### Target strain normal to the plane of LaMnSi2 (Cmcm): scan over biaxial strain in the (010) plane

We searched for the biaxial strain in the (010) plane that brought the strain normal to the plane of LaMnSi2 (Cmcm) to 1.580 %, within 0.200 %, using PBEsol calculations in the unnamed code. Calculations were possible only at -2, -1, +1 and +2 %, so the search was restricted to these settings.

At +2 %, the first calculation gave -1.548 %. So far the value had been too low. It is established that a crystal that is stretched in a plane usually gets thinner across it, so -1 % was chosen for the next run, and it gave 0.817 %. Drawing a straight line through the last two results gave about -2.0 % for the target. The run at -2 %, the nearest possible setting, gave 1.689 %. The value fell within the tolerance around the target of 1.580 %, which ended the search.